### Pressure needed for a given lattice parameter c in YCuSO (Pmm2)

Calculations with MACE-MPA-0, run in MACE 0.3.16, were used to find the pressure that brings the lattice parameter c of YCuSO (Pmm2) to 3.75 Å, allowing a deviation of 0.01 Å. For this question the available runs cover 0, 5, 10, 15 and 20 GPa only.

The opening run is made at 0 GPa and comes out at 4.07 Å.

So far the result is too high. It is known that pressure usually shortens the lattice parameters, so 10 GPa is the natural next step, and it gives 3.85 Å.

A straight line through the last two runs reaches the target at about 14.5 GPa. The nearest available setting is 15 GPa, which gives 3.77 Å.

That moved toward the target without reaching it. Going further, to 20 GPa, gives 3.71 Å.

This search does not end in a match. The results for the neighbouring settings 15 GPa and 20 GPa lie on either side of the target of 3.75 Å, each outside the tolerance. The nearer is 15 GPa at 3.77 Å. By linear interpolation, the target corresponds to about 16.7 GPa.